A screen of crystals that contain aluminium for a chosen band gap

We have 10 crystals that contain aluminium. We want one whose band gap is 1.265 eV, give or take 0.300 eV. The band gap comes from DD-RSH-CAM calculations in VASP, one crystal after another. The atomic positions and cells were first relaxed with PBEsol.

The table below gives the mean atomic mass of all candidates. These values are known beforehand.

```json
[
  {"candidate": "Li3Al2GaO6", "structure": "C2/m", "mean atomic mass (u)": 20.0},
  {"candidate": "Al3BiAs2", "structure": "Imm2", "mean atomic mass (u)": 73.3},
  {"candidate": "ZnAlSbTe", "structure": "R3m", "mean atomic mass (u)": 85.4},
  {"candidate": "ZnAlGaO4", "structure": "Imma", "mean atomic mass (u)": 32.3},
  {"candidate": "Li3AlGa2O6", "structure": "C2/m", "mean atomic mass (u)": 23.6},
  {"candidate": "Al3SbAs2", "structure": "Imm2", "mean atomic mass (u)": 58.8},
  {"candidate": "Mg2ZnAl3Sb3Te3", "structure": "Cm", "mean atomic mass (u)": 78.6},
  {"candidate": "Zn3Al3As2PS3", "structure": "Cm", "mean atomic mass (u)": 46.2},
  {"candidate": "ScAlIn2N4", "structure": "R3m", "mean atomic mass (u)": 44.7},
  {"candidate": "MgAlGaO4", "structure": "Imma", "mean atomic mass (u)": 26.4}
]
```

In crystals that contain aluminium, mean atomic mass and band gap mostly move in opposite directions: a higher mean atomic mass goes with a smaller band gap. Earlier results show this, and we use it here. The search begins with Al3SbAs2, which gives 1.721 eV. Too high. We move to a higher mean atomic mass and pick Al3BiAs2, whose mean atomic mass is 73.3 u. This gives 1.209 eV. This meets the target. Al3BiAs2 gives 1.209 eV. The search took two runs.